An in-plane stress of 3.43 GPa, within 0.40 GPa, is targeted for Hf2SiSnO8 (P-1) by varying the biaxial strain in the (010) plane. All runs were made in UPET with PET-OMat-S+D3(BJ). Runs can only be performed at the following settings: -1, -0.5, +0.5 and +1 %.

Starting at -0.5 %, the result is -1.85 GPa.

The value so far is too low. Since more stretching needs more tensile stress, the next run uses +0.5 %, which gives 1.83 GPa.

A straight line through the last two runs reaches the target at about +0.93 %. The nearest available setting is +1 %, which gives 3.56 GPa.

The target of 3.43 GPa is thus met within tolerance, and the search stops here.